At which biaxial strain in the (100) plane does ZrTiSi4 (C2/m) have a density of 4.50 g/cm³, within 0.01 g/cm³? To find out, we run PBEsol calculations in Quantum ESPRESSO at several settings. Here the available settings are -1.6, -0.8, 0, +0.8 and +1.6 %, and results exist for no others.

We begin at 0 % and obtain 4.60 g/cm³. We know that stretching a crystal usually lowers its density. With the value so far too high, this tells us to continue with +1.6 %, and that run yields 4.50 g/cm³. The result agrees with 4.50 g/cm³ to within the tolerance, and no further runs are needed.